The task is to find which of 10 crystals that contain thallium has a band gap of 2.4 eV, within 0.2 eV. Single-candidate runs with HSE06@PBE in GPAW 26.7.0 are used. The calculations used structures previously relaxed with PBEsol.

Known mean atomic mass of the candidates:

| candidate | mean atomic mass (u) |
|---|---|
| TlBiCl4 (Cmmm) | 93 |
| TlI (CsCl type) | 166 |
| TlBiTeSe (C2/m) | 155 |
| Na4TlBrF4 (R-3m) | 45 |
| Tl2SnF6 (P-3m1) | 71 |
| RbGa2TlTe2Se2 (F222) | 105 |
| Tl2BrCl (Imma) | 131 |
| AlTlF4 (I4/mcm) | 51 |
| NaTlH2O2 (Pm) | 44 |
| LuTlTe2 (I4/mcm) | 159 |

In earlier results for crystals that contain thallium, mean atomic mass and band gap mostly move in opposite directions, with a higher mean atomic mass corresponding to a smaller band gap. Candidates are chosen accordingly.

Run 1: RbGa2TlTe2Se2, band gap 1.9 eV. The value is below the target. The next candidate, TlBiCl4, has a lower mean atomic mass (93 u) and gives 2.4 eV. With a deviation from 2.4 eV inside the tolerance, this crystal is the one sought.